**A step-by-step search among films with (001) faces for a target electron affinity**

Our task is to find a crystal. It should have an electron affinity of 0.836 eV, within 0.100 eV. The candidates are 11 films with (001) faces, and we calculate them one by one with PBE in VASP. For each candidate, the band gap has been calculated before. These values are collected below.

| candidate | crystal structure | film | band gap (eV) |
|---|---|---|---|
| TiS2(001) | Fd-3m | 4.9 Å | 0.74 |
| KNaTe(001) | Pnma | 18.7 Å | 1.81 |
| SrMoO4(001) | I4_1/a | 9.1 Å | 3.66 |
| SiGe2Sn(001) | C2/m | 14.2 Å, H-capped | 0.42 |
| PbS(001) | rock salt | 8.8 Å | 0.99 |
| KF(001) | rock salt | 8.1 Å | 5.11 |
| GaN(001) | rock salt | 8.5 Å | 0.24 |
| SnF2(001) | P4_12_12 | 19.3 Å | 3.33 |
| YTaO4(001) | P2_1 | 10.8 Å | 2.43 |
| LuNbO4(001) | P2_1 | 10.7 Å | 2.50 |
| La4Y2O9(001) | C2/m | 8.8 Å | 3.46 |

Earlier work on films with (001) faces gives us a hint. If the band gap is larger, the electron affinity is mostly smaller. We follow this hint when choosing.

The first candidate is La4Y2O9(001). Its electron affinity comes out as 1.458 eV.

The result is above what we want. We turn to SrMoO4(001), which has a larger band gap of 3.66 eV. Its calculation gives 3.535 eV.

Here the rule of thumb fails. SrMoO4(001) moved us away from the target. The band gap does not explain everything. We continue. As the value is too high, a candidate with a larger band gap is selected, namely KF(001), with 5.11 eV. Its result is 0.858 eV.

This is the crystal we were looking for. The search stops here.